# Searching crystals that contain strontium for a given maximum zone-centre phonon frequency without LO shift

The runs below search 10 crystals that contain strontium for one whose maximum zone-centre phonon frequency without LO shift is 840.87 cm⁻¹, allowing 20.00 cm⁻¹ either way. Each run covers one candidate and uses PBE in VASP.

The following table collects the volume per atom of the candidates, as found in earlier calculations.

| candidate | structure | volume per atom (Å³) |
|---|---|---|
| SrMgHfTiO6 | Pmmm | 12.799 |
| SrMgF4 | P4/mmm | 13.517 |
| SrNbAsO6 | P312 | 13.978 |
| SrPbF4 | R-3m | 17.385 |
| SrZn2Si2 | Imm2 | 19.584 |
| SrCaSi | Pnma | 30.441 |
| BaSrTi2O6 | Pmm2 | 12.894 |
| Sr2TaAlO6 | Fm-3m | 12.140 |
| Sr2CaO3 | P-3m1 | 16.447 |
| BaSrSnPbO6 | I-4 | 15.036 |

Within crystals that contain strontium, previous results show an opposite trend between the two properties: as the volume per atom increases, the maximum zone-centre phonon frequency without LO shift mostly decreases. The next candidate is chosen with this in mind. The first candidate is SrCaSi, and its maximum zone-centre phonon frequency without LO shift comes out as 232.48 cm⁻¹. That is below the target. The next candidate therefore has a smaller volume per atom: Sr2CaO3, at 16.447 Å³, which gives 454.46 cm⁻¹. Too low, so the next choice is Sr2TaAlO6, whose volume per atom is smaller (12.140 Å³). The result is 829.63 cm⁻¹. This is the crystal that was looked for, found after three runs.